## Selecting a crystal by band gap among crystals that contain indium

Which of 9 crystals that contain indium has a band gap of 1.7 eV, within 0.1 eV? The band gap is calculated with PBEsol+D3(BJ) in SIESTA, one candidate at a time.

From earlier calculations, the volume per atom is known for every candidate:

```
candidate          volume per atom (Å³)
AlInSbAs (P-4m2)                  28.09
In4SbAs2P (Amm2)                  28.66
In7As3P4 (Cm)                     26.16
MgIn2S4 (spinel)                  22.13
In4BSb2P3 (Cm)                    24.57
AlIn2SbAs2 (Imm2)                 28.03
Ga3InO6 (Cm)                      11.38
AlIn2As3 (P3m1)                   26.08
In2SeS (R3m)                      26.68
```

Guiding the choice here is a trend from earlier results for crystals that contain indium, in which a larger volume per atom mostly comes with a smaller band gap.

Starting with In4BSb2P3, the band gap comes out as 0.0 eV.

Ga3InO6 follows, as its volume per atom of 11.38 Å³ is smaller and the last result was too low. The result is 1.7 eV.

This matches the target of 1.7 eV within the tolerance, and after two runs the crystal sought has been found.